This memo records a search for the share of Cu replaced by Ag at which NiCu2 (I4/mmm) has a density of 9.680 g/cm³, within 0.060 g/cm³, using PBEsol in GPAW. The set of permitted settings is 0, 25, 50, 75 and 100 %. Runs outside this set are not possible.

The search starts at 100 %, which gives 10.483 g/cm³. The extreme setting used first gave a value above the target, so the search continues on one side only, with 75 %. The result is 10.206 g/cm³. The last two runs, joined by a straight line, give an estimate of about 28 %. The next run is at 25 %, the nearest setting available, and gives 9.653 g/cm³. This satisfies the tolerance, so no further runs are needed. Total: three runs.